To determine which of 12 crystals of space group I-4m2 that contain carbon has a lattice parameter a of 3.2944 Å (tolerance 0.0500 Å), successive r2SCAN calculations were performed in VASP 6.6.1, one candidate at a time.

The mean atomic mass, which is already known for every candidate, is listed below.

| candidate | mean atomic mass (u) |
|---|---|
| ZrSi2C3 | 31 |
| Nb2Ge2SnC | 77 |
| W2Si3C5 | 51 |
| HfMoCN | 75 |
| TaSi2C3 | 46 |
| HfVCN | 64 |
| Si3GeC2 | 30 |
| Si5Ge2C3 | 32 |
| V2Ge2SnC | 63 |
| Ta2Ge2SnC | 106 |
| La2H2C | 58 |
| Zr2Hf2CN2 | 83 |

For crystals of space group I-4m2 that contain carbon, previous calculations indicate that those with a higher mean atomic mass mostly also have a larger lattice parameter a, and the next candidate was chosen on this basis.

HfMoCN was calculated first, with a lattice parameter a of 4.4643 Å.

The result lies above the target. The next candidate, Si3GeC2, has a lower mean atomic mass (30 u) and gave 3.2861 Å.

This crystal thus satisfies the target of 3.2944 Å and concludes the search.